### Selecting among crystals with the cubic perovskite structure by maximum atomic spin moment

Calculations with PBEsol in Quantum ESPRESSO 7.5 are used to search 12 crystals with the cubic perovskite structure for one with a maximum atomic spin moment of 0.65 μB, within 0.08 μB. Only one candidate is calculated at a time.

Earlier calculations provide the density of states near the Fermi level for every candidate, as given in the following table.

```
candidate  DOS within 0.2 eV of the Fermi level (states/eV per atom)
SrVO3                                                           0.31
LaMnO3                                                          0.23
InCoO3                                                          0.71
SrFeO3                                                          0.21
FePbO3                                                          0.29
YFeO3                                                           0.49
BaFeO3                                                          0.22
AlCoO3                                                          0.70
GaFeO3                                                          0.36
NiHgF3                                                          0.52
CaCoO3                                                          0.64
CaFeO3                                                          0.21
```

The selection is guided by earlier results for crystals with the cubic perovskite structure, in which a higher density of states near the Fermi level mostly accompanies a smaller maximum atomic spin moment.

The search is begun with GaFeO3, for which 2.16 μB is obtained.

A value above the target calls for a crystal with a higher density of states near the Fermi level. The choice falls on AlCoO3 (0.70 states/eV per atom), which yields 0.64 μB.

The search is concluded here, as this crystal gives the required value.